# Searching sheets that contain tellurium for a target interlayer binding energy

Among 12 sheets that contain tellurium, we looked for an interlayer binding energy of 0.32 J/m², within 0.01 J/m². The interlayer binding energy was computed with PBE+D3(BJ) in GPAW 26.7.0 for one candidate at a time. Earlier calculations give the layer spacing of every candidate. These values are listed below.

\begin{tabular}{lrr}
\hline
candidate & form & layer spacing (Å) \\
\hline
BiSbTeSe2 & turned 180°, Se over Te & 9.812 \\
Ga2TeSe & parallel, Te over Ga & 8.129 \\
HfTeS & parallel, S over Hf & 6.468 \\
ScSbTeSe2 & parallel, Te over Sb & 9.809 \\
ScBiTeSe2 & parallel, Te over Sc & 9.768 \\
In2Te3 & turned 180°, Te over Te & 10.902 \\
ZrTe2 & turned 180°, Te over Te & 7.346 \\
BiSbTe3 & turned 180°, Te over Te & 11.258 \\
GaInTe2 & turned 180°, Te over Ga & 8.582 \\
MoTeSe & turned 180°, Se over Te & 7.248 \\
Bi2Te2S & turned 180°, Te over Te & 10.859 \\
VTeSe & turned 180°, Se over V & 6.436 \\
\hline
\end{tabular}

We guided the choice by a trend seen in earlier results for sheets that contain tellurium. Those with a larger layer spacing mostly show a lower interlayer binding energy.

For GaInTe2, the first candidate, the interlayer binding energy is 0.30 J/m². To raise the result, we chose Ga2TeSe, whose layer spacing is smaller (8.129 Å). This gives 0.30 J/m². The value is too low. The next candidate, ZrTe2, has a smaller layer spacing of 7.346 Å and gives 0.32 J/m². The result lies within the tolerance. This crystal is the one sought for a target of 0.32 J/m², found after three runs.